Question: which of 11 point defects in crystals that contain silicon reaches a defect formation energy of 3.0 eV, within 0.1 eV? Candidates are taken one by one and calculated with PBE in CP2K.

The maximum shift of a host atom of each candidate is known from earlier calculations:

| candidate | crystal structure | defect | max. shift of a host atom (Å) |
|---|---|---|---|
| FeSiAs | half-Heusler | Si vacancy, cell of 23 atoms | 0.07 |
| Si3Ge5 | P3m1 | Ge vacancy (site 2 of 5), cell of 31 atoms | 0.53 |
| SiGeO4 | Pc | Si-on-Ge antisite, cell of 24 atoms | 0.15 |
| Si2Ge | C2/m | Si vacancy (site 2 of 4), cell of 35 atoms | 0.29 |
| CoNiSi4 | Pmmn | Co-on-Ni antisite, cell of 24 atoms | 0.02 |
| SiGe2Sn | P-4m2 | Si-on-Ge antisite, cell of 32 atoms | 0.05 |
| Si2GeN4 | Imma | N vacancy (next to 2 Ge and 2 Si), cell of 27 atoms | 0.15 |
| Si3Ge | P3m1 | Si vacancy (next to 3 Ge and 1 Si), −1.5% biaxial strain in the (0001) plane, cell of 35 atoms | 0.28 |
| Ti4Si3Ge | Fmmm | Ti vacancy (site 2 of 2), cell of 31 atoms | 0.13 |
| Si3Ge2Sn2C3 | P3m1 | Li interstitial, cell of 31 atoms | 0.11 |
| Si13Ge3 | Cm | Si vacancy (site 2 of 13), cell of 31 atoms | 0.44 |

The choice is guided by a trend seen earlier for point defects in crystals that contain silicon. Those with a larger maximum shift of a host atom mostly show a higher defect formation energy.

The search begins with the Si-on-Ge antisite in SiGeO4, whose defect formation energy is -3.4 eV.

That is below the target, so the next candidate has a larger maximum shift of a host atom: the Ge vacancy in Si3Ge5, at 0.53 Å. It gives 3.0 eV.

This crystal is the one that was looked for, so the search stops here.